The task is to find, among 11 cadmium-doped crystals, a crystal whose change in volume per atom is 1.101 %, allowing a deviation of 0.200 %. We calculate the candidates one after another with PBEsol in VASP 6.6.1. Before we begin, it is helpful to see the distance to the site's neighbours of each candidate. The values in the table come from earlier calculations.

```
candidate     crystal structure                                                                defect  mean distance to neighbours (Å)
AlIn4Sb4As                  R3m                                            Cd-doped, cell of 30 atoms                             2.76
LiZnN              half-Heusler                                            Cd-doped, cell of 48 atoms                             2.29
GaNO4                       I-4                                            Cd-doped, cell of 24 atoms                             2.16
Zr2CuAgSi4                P-4m2                                            Cd-doped, cell of 32 atoms                             2.63
Al2CuIr                    Cmme   Cd-doped, +1.2% biaxial strain in the (010) plane, cell of 32 atoms                             2.76
PdSb                  NiAs type                                            Cd-doped, cell of 32 atoms                             2.79
Na4Ag4Te2SeS               I4mm                                            Cd-doped, cell of 24 atoms                             3.03
Ag2F                  CdI2 type                                            Cd-doped, cell of 27 atoms                             2.31
GaInSb2                     R3m  Cd-doped, −1.5% biaxial strain in the (0001) plane, cell of 28 atoms                             2.76
Zn4GeSnO8                 F-43m                                            Cd-doped, cell of 28 atoms                             2.25
MgZn2O3                      Cm                                            Cd-doped, cell of 36 atoms                             2.17
```

It helps to know a trend seen in earlier results for cadmium-doped crystals: a larger distance to the site's neighbours usually comes with a smaller change in volume per atom. We rely on this trend when picking candidates. For the first run we choose Cd-doped GaInSb2, and obtain 0.676 %. Since the value is too low, the next candidate should have a smaller distance to the site's neighbours. We take Cd-doped Zr2CuAgSi4 (2.63 Å) and find 0.458 %. Against our expectation, Cd-doped Zr2CuAgSi4 takes us further from the target. Evidently the distance to the site's neighbours does not determine the result on its own. We are below the target, so we look for a smaller distance to the site's neighbours. The choice falls on Cd-doped Ag2F, with 2.31 Å, which gives 1.100 %. This crystal meets the target within the tolerance, which concludes the search.